**Tuning the volume per atom of Ti3V2Si3 (P6_3/mcm) by share of V replaced by W**

Using UPET 0.3.1 with PET-MAD-S 1.6, runs at several values of the share of V replaced by W are made until the volume per atom of Ti3V2Si3 (P6_3/mcm) is within 0.04 Å³ of 14.48 Å³. Runs are available only at the following settings: 0, 25, 50, 75 and 100 %.

Starting at 75 %, the calculation gives 14.88 Å³. Since the result lies above the target and one run says nothing about the trend, a second run is made at 100 %. It yields 15.09 Å³. From a straight line through the two latest results, the target should be reached at roughly 27 %. At 25 %, the nearest setting available, the result is 14.49 Å³. The result lies within the tolerance, and the search is finished.